## The strain along [1-100] under uniaxial stress at which Ta2N (P-31m) reaches a target uniaxial stress

The question here is which strain along [1-100] under uniaxial stress sets the uniaxial stress of Ta2N (P-31m) to 8.29 GPa, within 0.90 GPa, and we answer it with PBEsol calculations in the unnamed code. The available settings are -2.4, -1.2, +1.2 and +2.4 %, and no others.

Our first run uses -2.4 % and returns -8.63 GPa.
The value so far is too low. Since more stretching needs more tensile stress, the next run moves to +1.2 %, which gives 4.34 GPa.
The last two runs, joined by a straight line, point to about +2.3 %. At +2.4 %, the nearest available setting, the result is 8.61 GPa.
The value falls within the tolerance, and the search concludes here.